Tuning the density of Pb6Te2SeS3 (C2/m) by strain along [100] under uniaxial stress

Calculations with PBE in the unnamed code were used to locate the strain along [100] under uniaxial stress at which the density of Pb6Te2SeS3 (C2/m) came to 7.624 g/cm³, within 0.004 g/cm³. Only the settings -1.6, -0.8, 0, +0.8 and +1.6 % were available for the calculations.

The first run, at 0 %, gave 7.666 g/cm³.

The next step followed from the fact that stretching a crystal usually lowers its density. Given that the value so far was too high, +1.6 % was evaluated and produced 7.624 g/cm³. This value fell within the tolerance, so the search was concluded after two runs.